Using VASP with PBEsol, we search for the biaxial strain in the (001) plane at which HfNiSn (half-Heusler) reaches a mean nearest-neighbour distance of 2.6605 Å, within 0.0020 Å. Calculations are available only at the following settings: 0, +1.2, +2.4 and +3.6 %.

We start at +1.2 % and obtain 2.6279 Å.
The value so far is too low. Since stretching a crystal usually moves its atoms apart, the next setting should lie on the side this indicates, so we try +2.4 %. It gives 2.6436 Å.
A straight line through the last two runs reaches the target at about +3.7 %. The nearest available setting is +3.6 %, which gives 2.6600 Å.
The result lies within the tolerance, so no further runs are needed.